For MgCl2 (R-3m), we search for the pressure at which the band gap equals 5.894 eV within 0.020 eV. All runs use BLYP+D3(BJ) in SIESTA. The set of possible settings consists of 0, 1, 2 and 4 GPa and nothing in between.

A first run at 0 GPa returns 5.563 eV. We start at the end of the available settings, and the value comes out too low. The remaining settings all lie on one side, so we take 1 GPa next and find 5.636 eV.

A straight line through the last two runs reaches the target at about 4.5 GPa. The nearest available setting, 4 GPa, gives 5.888 eV. The result meets the target 5.894 eV within the tolerance, and we stop here after three runs.